For ZrSnS4 (single layer), the biaxial strain in its plane is varied until the band gap comes to 0.267 eV within 0.005 eV, with each run calculated by PBE in Quantum ESPRESSO. For now, the runs are limited to the settings -1, -0.5, 0, +0.5 and +1 %.

The first run, at +1 %, gives 0.346 eV.

Starting from an end setting gave a result that is too high. The search therefore proceeds in the one direction left open, to 0 %, where the result is 0.293 eV.

Following a linear estimate from the last two results, the target lies near -0.49 %, so the next run is at -0.5 %. It gives 0.268 eV.

Being within the tolerance, this result concludes the search.

Below, the runs described in this report are given in the order in which they were performed.

\begin{tabular}{lr}
\hline
strain (\%) & band gap (eV) \\
\hline
1 & 0.346 \\
0 & 0.293 \\
-0.5 & 0.268 \\
\hline
\end{tabular}